At which pressure does the lattice parameter b of Re2W2TeSe3S4 (Pm) come to 3.217 Å? The tolerance is 0.001 Å. Runs are done with PBE+D3(BJ) in VASP 6.6.1. The available settings are 0, 0.5, 1, 1.5 and 2 GPa. No others can be run.

The first run is at 1.5 GPa. It gives 3.198 Å. The result is too low. From physics, pressure usually shortens the lattice parameters. That points to 1 GPa as the next setting. 1 GPa gives 3.205 Å. By a straight line through the last two results, the target lies near 0.14 GPa. 0 GPa is the closest setting available. It yields 3.217 Å. This is close enough. The search is complete after three runs.